The question addressed here is what pressure gives VNi2 (Immm) a mean nearest-neighbour distance of 2.5178 Å, allowing a deviation of 0.0009 Å. It is answered by calculations with PBE in VASP 6.6.1. Calculations are available only at 0, 1.5, 3 and 4.5 GPa.

The search begins at 0 GPa, where the result is 2.5234 Å. The result up to this point is too high. Given that pressure usually brings the atoms closer together, the setting 1.5 GPa is taken next, and it gives 2.5172 Å. The result is within the tolerance, so no further runs are needed. The search required two runs in total. If the results are interpolated, the exact value of 2.5178 Å is expected at about 1.35 GPa.